Finding the biaxial strain in the (001) plane that gives HfWO4 (Cmmm) a chosen density

We want the density of HfWO4 (Cmmm) to come to 9.73 g/cm³, within 0.01 g/cm³, and ask which biaxial strain in the (001) plane achieves this. The answer comes from PBE calculations in the unnamed plane-wave code. Only the settings -1.5, -1, -0.5 and 0 % are open to calculation, and no values in between can be tried.

The first run, at 0 %, gives 9.66 g/cm³.

So far the value is too low. Physics gives a clear hint here: stretching a crystal usually lowers its density. Following that hint, we move to -0.5 % and obtain 9.70 g/cm³.

By a straight-line estimate from the two latest runs, we need about -0.88 %. The closest setting is -1 %, which gives 9.74 g/cm³.

This is within the tolerance, and the search ends here after three runs.